At which biaxial strain in the (001) plane does CuPd3 (Cmmm) reach an in-plane stress of 4.934 GPa, within 0.500 GPa? We answer this with PBEsol calculations in GPAW 26.7.0. We can run at -1.6, -0.8, +0.8 and +1.6 % only.

First, at −0.8 %: −2.476 GPa. So far the result is too low. Given that more stretching needs more tensile stress, +0.8 % is the natural next step, and it gives 2.506 GPa.

Next, a linear estimate: about +1.58 %. The nearest available setting is +1.6 %, and it gives 4.947 GPa. That is close enough to the target of 4.934 GPa, and the search stops here.